This entry records a search over biaxial strain in the (0001) plane for Hf3Al3C5 (P6_3/mmc). The target is a volume per atom of 11.750 Å³, within 0.020 Å³, and each run is a PBEsol calculation in the unnamed plane-wave code. The available runs cover -1, -0.5, 0, +0.5 and +1 % and nothing in between.

Starting at −0.5 %, I obtain 11.651 Å³. At this point the value was too low, and it is known that stretching a crystal usually gives it more volume. Following that, I tried 0 %, which gave 11.738 Å³. This result meets the target within the tolerance, and two runs were enough.